Search over pressure for a target lattice parameter c of ZrHf (WC type)

The lattice parameter c of ZrHf (WC type) should reach 5.0794 Å within 0.0040 Å. The pressure is varied to find the point. Method: PBE, program: VASP 6.6.1. Calculations can be done for 0, 1.5, 3, 4.5 and 6 GPa and for no other settings.

Starting point: 6 GPa. Result: 5.0440 Å. Pressure usually shortens the lattice parameters. The value so far is too low. So 3 GPa is tried next. It gives 5.0802 Å. The target was 5.0794 Å. This result is within the tolerance. No further runs are needed. Exactly 5.0794 Å corresponds to about 3.07 GPa, interpolated between runs.